**PbTe (rock salt): reaching a set volume per atom by adjusting pressure**

The question for PbTe (rock salt) is at which pressure its volume per atom reaches 34.34 Å³, within 0.07 Å³. I am answering it with r2SCAN calculations in GPAW 26.7.0. I can only run calculations at the following settings: 0, 0.5, 1, 1.5 and 2 GPa.

At 0 GPa I get 34.72 Å³. The value so far was too high. Since pressure lowers the volume per atom, I moved to 0.5 GPa, on the side this points to, and obtained 34.31 Å³. This is within the tolerance, so I stopped the search after two runs. To reach exactly 34.34 Å³, the interpolated setting would be about 0.463 GPa.